# Searching crystals that contain oxygen for a wanted Young's modulus

Here we search among 11 crystals that contain oxygen for one with a Young's modulus of 211 GPa, within 5 GPa. Each candidate is calculated in turn with MACE-MPA-0 in MACE.

Before starting, we gather the formation energies of the candidates from earlier calculations, as shown in the table below.

```json
[
  {"candidate": "Ca2GaAuO4", "structure": "P4/mmm", "formation energy (eV/atom)": -1.8267},
  {"candidate": "ScInSeO2", "structure": "P2/m", "formation energy (eV/atom)": -1.8259},
  {"candidate": "Ba2ZrRuO6", "structure": "Fm-3m", "formation energy (eV/atom)": -2.6576},
  {"candidate": "ScGaCu2O4", "structure": "C2/m", "formation energy (eV/atom)": -1.9575},
  {"candidate": "Ba2NbAlO6", "structure": "P4/mmm", "formation energy (eV/atom)": -2.9625},
  {"candidate": "ScNbSn2O6", "structure": "Amm2", "formation energy (eV/atom)": -2.3873},
  {"candidate": "Mg2ZrHfO6", "structure": "P4/mmm", "formation energy (eV/atom)": -2.6674},
  {"candidate": "SiCO4", "structure": "Cc", "formation energy (eV/atom)": -1.9563},
  {"candidate": "CuSnO3", "structure": "C2/m", "formation energy (eV/atom)": -1.2620},
  {"candidate": "NaTaNbAgO6", "structure": "R3", "formation energy (eV/atom)": -2.3674},
  {"candidate": "BaCaZr2O6", "structure": "Fm-3m", "formation energy (eV/atom)": -3.2980}
]
```

Previous results for crystals that contain oxygen point to a simple trend, in which those with a higher formation energy mostly have a lower Young's modulus. The choice of candidates follows this trend.

1. Our first choice is NaTaNbAgO6. Its Young's modulus is 77 GPa.
2. That is too low, so next comes a crystal with a lower formation energy: BaCaZr2O6, whose formation energy is -3.2980 eV/atom. It gives 214 GPa.

So this is the crystal in question, and no further candidates need to be checked.